**Locating the biaxial strain in the (001) plane at which ZrTiSi3Ge (C2) attains a target density**

The target is a density of 5.238 g/cm³ ± 0.020 g/cm³ for ZrTiSi3Ge (C2). The biaxial strain in the (001) plane is varied and each setting is evaluated with LDA in GPAW 26.7.0. Calculations are available only at the following settings: -2, -1, 0, +1 and +2 %.

The first run, at -1 %, gives 5.500 g/cm³. It is known that stretching a crystal usually lowers its density. As the value so far is too high, the search moves to 0 %, which gives 5.407 g/cm³. A linear fit to the two most recent results places the target near +1.8 %. At +2 %, the nearest setting available, the result is 5.228 g/cm³. As this is within tolerance of the target value, no further runs are needed.